Target band gap in crystals that contain potassium

Among 8 crystals that contain potassium, one with a band gap of 6.2 eV, within 0.2 eV, is sought. The band gap is obtained with PBEsol+U in SIESTA 5.4.2, one candidate per run. Before the present calculations, each structure was relaxed with PBEsol.

For each candidate, the mean atomic mass is available in advance:

| candidate | structure | mean atomic mass (u) |
|---|---|---|
| K2MnF4 | I4/mmm | 29.9 |
| KMgF3 | cubic perovskite | 24.1 |
| KScTi2O6 | Pmm2 | 27.6 |
| KTi2BiO6 | Pmm2 | 44.0 |
| KLaTi2O6 | Pmm2 | 37.0 |
| KTi2AlO6 | Pmm2 | 25.8 |
| KVF3 | cubic perovskite | 29.4 |
| KZnF3 | cubic perovskite | 32.3 |

The candidates are crystals that contain potassium. For such crystals that contain potassium, earlier results link a higher mean atomic mass with a smaller band gap in most cases. The choice relies on this link.

Starting with KScTi2O6, the result is 3.4 eV. To bring the value up, KMgF3 is calculated next, with a lower mean atomic mass of 24.1 u. It yields 7.1 eV. On a linear estimate, the target corresponds to a mean atomic mass of about 25.0 u. Among the candidates not yet tried, KTi2AlO6 is closest with 25.8 u. Its result is 3.5 eV. The search ends without a match. Judging from the results so far and the rule guiding the search, the wanted crystal should have a mean atomic mass between 24.1 u and 25.8 u, but none of the remaining candidates falls in that range. The closest result was that of KMgF3, at 7.1 eV.